Sought: the biaxial strain in the (001) plane that gives Si3GeO8 (Pmmm) a volume per atom of 8.694 Å³ ± 0.020 Å³. Method: vdW-DF-cx. Program: SIESTA 5.4.2. Calculations are available only at 0, +0.8, +1.6 and +2.4 %.

Run 1: +1.6 %, result 8.651 Å³.

The result is too low. The next setting, +2.4 %, was taken on the side indicated by the fact that stretching a crystal usually gives it more volume. It gave 8.772 Å³. Neither +1.6 % nor +2.4 % gives a result within the tolerance, although the target 8.694 Å³ lies between their results and no setting lies between them. The better of the two is +1.6 %, at 8.651 Å³. The linear estimate for the target is about +1.88 %.